Screening point defects in crystals that contain selenium by change in volume per atom

Which of 10 point defects in crystals that contain selenium has a change in volume per atom of -4.08 %, within 0.09 %? The change in volume per atom is calculated for one candidate at a time with PBE+D3(BJ) in GPAW 26.7.0. The table below gives the distance to the site's neighbours of each candidate, taken from earlier calculations.

| candidate | crystal structure | defect | mean distance to neighbours (Å) |
|---|---|---|---|
| Ga4SeS3 | Cm | Hg-doped, cell of 32 atoms | 2.61 |
| ZrHfTe2Se2 | P3m1 | Ta-doped, cell of 24 atoms | 2.72 |
| WMoTe2Se2 | P3m1 | V-doped, cell of 24 atoms | 2.58 |
| WSeS | P6_3mc | Br-doped, cell of 24 atoms | 2.63 |
| MoTeSe | Pmma | Bi-doped, cell of 24 atoms | 2.93 |
| MoSe2 | P6_3/mmc | 12.5% Nb, +3% biaxial strain in the (0001) plane | 2.57 |
| HfSe2 | CdI2 type | P-doped, −1.5% biaxial strain in the (0001) plane, cell of 27 atoms | 2.53 |
| Ga4TeSe3 | P3m1 | Bi-doped, cell of 32 atoms | 2.74 |
| TaSe2 | CdI2 type | 25% P, −3% biaxial strain in the (0001) plane | 2.47 |
| Hf2TeSe2S | P3m1 | 25% Cl | 2.68 |

Earlier results for point defects in crystals that contain selenium show that a larger distance to the site's neighbours mostly goes with a larger change in volume per atom. This guides the choice among the candidates.

The search starts with Bi-doped MoTeSe, whose change in volume per atom is 4.43 %. Since this exceeds the target, the search moves to a smaller distance to the site's neighbours. TaSe2 with 25% P has 2.47 Å and gives -4.10 %. This is the crystal sought. The search took two runs.